### Tuning GeSnTeSe (Pm) to a chosen strain normal to the plane by varying the biaxial strain in the (001) plane

We want to find the biaxial strain in the (001) plane that brings the strain normal to the plane of GeSnTeSe (Pm) to 1.738 %, give or take 0.200 %, using rev-vdW-DF2 in VASP 6.6.1. Runs can be done at -3, -1.5, +1.5 and +3 %, but not at any setting in between or beyond.

A first calculation at -1.5 % yields 0.756 %.

The value we have is too low, and we know that a crystal that is stretched in a plane usually gets thinner across it. That points us to -3 %. This run gives 1.790 %.

This lies within the tolerance, and we stop here after two runs.